Out of 11 crystals that contain boron, we want one whose formation energy comes to 0.2688 eV/atom, with a tolerance of 0.0500 eV/atom. The formation energy is computed with rVV10 in VASP 6.6.1, one candidate after another.

We already know the mean atomic mass of all candidates. Here it is:

| candidate | structure | mean atomic mass (u) |
|---|---|---|
| AlB5N6 | P-6m2 | 13.76 |
| AlBTeC | P3m1 | 44.35 |
| B2PN | Imm2 | 16.65 |
| Al2B4AsN5 | Cm | 20.18 |
| InBN2 | C2/m | 38.41 |
| AlBN2 | Cm | 16.45 |
| Ga2B2PN3 | Pmm2 | 29.26 |
| CrBN2 | P-6m2 | 22.71 |
| AlBP2 | P-6m2 | 24.93 |
| AlB2N3 | R32 | 15.10 |
| InB2N3 | C2/m | 29.74 |

Among crystals that contain boron, a higher mean atomic mass mostly goes with a higher formation energy, according to earlier results. That helps us decide which candidate to try.

The search begins with AlBN2. Its formation energy is -0.8558 eV/atom. That is too low, so we move to a crystal with a higher mean atomic mass: InBN2, at 38.41 u. It gives -0.0329 eV/atom. Too low. We pick AlBTeC, whose mean atomic mass is higher at 44.35 u, and obtain 0.4546 eV/atom. The search stops here with no hit. Judging from the results and the selection rule, the mean atomic mass of the wanted crystal should lie between 38.41 u and 44.35 u, and no candidate left on the list has a mean atomic mass in that window. For reference, the nearest value came from AlBTeC: 0.4546 eV/atom.